Which of the point defects in crystals that contain yttrium has the wanted defect formation energy

Among 12 point defects in crystals that contain yttrium, which one reaches a defect formation energy of 3.1 eV, to within 0.2 eV? Candidates are calculated one by one with MACE-MPA-0 in MACE.

The following table shows the outward shift of the neighbours of the candidates, as obtained in earlier calculations.

```
candidate   crystal structure                                                                        defect  mean outward shift of neighbours (Å)
Y8SbAs3Te4               R-3m                    Sb-on-Y antisite (next to 3 As and 3 Te), cell of 32 atoms                                 0.084
LaYH2O4                    Pm                                     O vacancy (site 1 of 4), cell of 31 atoms                                 0.150
YGa3                 P6_3/mmc                                            Y-on-Ga antisite, cell of 24 atoms                                 0.045
YMg2                 P6_3/mmc                                                   Y vacancy, cell of 35 atoms                                 0.025
LiYZrHf                  P3m1                                                  Li vacancy, cell of 35 atoms                                -0.007
YAlIn2O6                   R3                                     O vacancy (site 2 of 2), cell of 39 atoms                                 0.044
YSc                   WC type  Y-on-Sc antisite, −2.4% biaxial strain in the (0001) plane, cell of 36 atoms                                 0.040
YPdBi            half-Heusler                                            Y-on-Bi antisite, cell of 24 atoms                                -0.100
La2Lu2Y2O9               P3m1                             Lu-on-La antisite (site 2 of 2), cell of 45 atoms                                -0.123
RbYS2                    R-3m                                                  Rb vacancy, cell of 27 atoms                                 0.032
YAl3Ga2N6                  Cm                                    Al vacancy (site 3 of 3), cell of 35 atoms                                 0.339
YPt2              cubic Laves                                                   Y vacancy, cell of 23 atoms                                -0.088
```

Earlier results for point defects in crystals that contain yttrium show that those with a larger outward shift of the neighbours mostly have a higher defect formation energy. This guides the choice of the next candidate.

First candidate: the Al vacancy in YAl3Ga2N6, with a defect formation energy of 6.7 eV.

Too high, so I pick the O vacancy in LaYH2O4, whose outward shift of the neighbours is smaller at 0.150 Å. Its result is 5.4 eV.

The result is above the target. I turn to a crystal with a smaller outward shift of the neighbours, the Y vacancy in YMg2 (0.025 Å), which gives 1.8 eV.

A linear estimate from the last two results gives an outward shift of the neighbours of about 0.070 Å. The closest remaining candidate is the Sb-on-Y antisite in Y8SbAs3Te4 (0.084 Å). Its result is 3.4 eV.

The last two results, on a straight line, call for an outward shift of the neighbours near 0.073 Å. The Y-on-Ga antisite in YGa3 comes closest with 0.045 Å and gives 3.0 eV.

With this, the crystal that meets the target of 3.1 eV is found, and the search ends.